For ScAlO3 (R3c), the biaxial strain in the (0001) plane is varied until the calculated electronic permittivity equals 4.34 within 0.01. All runs use PBEsol in VASP. Calculations are available only at the following settings: -1.5, 0, +1.5 and +3 %.

An initial run is made at 0 % and gives 4.24. This is below the target. As a single run does not show in which direction to move, a second run is made at +1.5 %. It gives 4.29.

Using a linear estimate from the last two runs, the target lies at about +3.0 %. The nearest available setting, +3 %, gives 4.34. The result is close enough to the target, and the search stops after three runs.